# Finding the biaxial strain in the (0001) plane at which WMoS4 (P-6m2) reaches a target density

Calculations with r2SCAN+rVV10 in the unnamed plane-wave code were used to determine the biaxial strain in the (0001) plane at which WMoS4 (P-6m2) attains a density of 6.21 g/cm³, within 0.01 g/cm³. Only the settings 0, +0.5, +1 and +1.5 % are accessible in the present set of runs.

At 0 %, the initial calculation yields 6.24 g/cm³. At this stage the result was too high. It is known that stretching a crystal usually lowers its density, so +1 % was chosen next, giving 6.14 g/cm³. The linear estimate from the last two runs is about +0.30 %. Choosing the nearest setting, +0.5 %, gives 6.19 g/cm³. Neither 0 % nor +0.5 %, which are neighbouring settings, gives a result within the tolerance, although the target of 6.21 g/cm³ lies between their values. The closest result is that of +0.5 %, namely 6.19 g/cm³. A linear estimate between the two points gives about +0.30 %.

Below, each run discussed in this section is listed in the sequence in which it was made.

```
strain (%)	density (g/cm³)
0	6.24
1	6.14
0.5	6.19
```